**Search for a given minimum direct gap among crystals of two elements**

The question addressed here is which of 10 crystals of two elements has a minimum direct gap of 3.472 eV, within 0.200 eV. The minimum direct gap is calculated for one candidate at a time with optB88-vdW in VASP. The calculations rest on crystal structures obtained beforehand by relaxation with PBEsol.

Each candidate's mean atomic mass has been determined previously and is shown below.

| candidate | mean atomic mass (u) |
|---|---|
| In2Te5 (I4/m) | 123.95 |
| IrF3 (R-3c) | 62.30 |
| SiC (zinc blende) | 20.05 |
| ZrO2 (Pnma) | 41.07 |
| Si5Ge7 (Cm) | 54.07 |
| Si3N4 (P6_3/m) | 20.04 |
| CdSe (wurtzite) | 95.69 |
| MoSn2 (P6_222) | 111.12 |
| SiGe5 (P3m1) | 65.21 |
| GeO2 (P3_121) | 34.88 |

Among crystals of two elements, previous calculations indicate that a higher mean atomic mass generally accompanies a smaller minimum direct gap. The search is directed accordingly.

The initial candidate, SiC, gives a value of 4.693 eV.

The value lies above the target. The next candidate is therefore ZrO2, with a higher mean atomic mass of 41.07 u, and its calculation yields 2.978 eV.

Joining the last two results by a straight line indicates a mean atomic mass of roughly 35.02 u for the target. The nearest remaining candidate is GeO2 (34.88 u), which gives 3.465 eV.

This crystal thus satisfies the condition of the search, which ends here.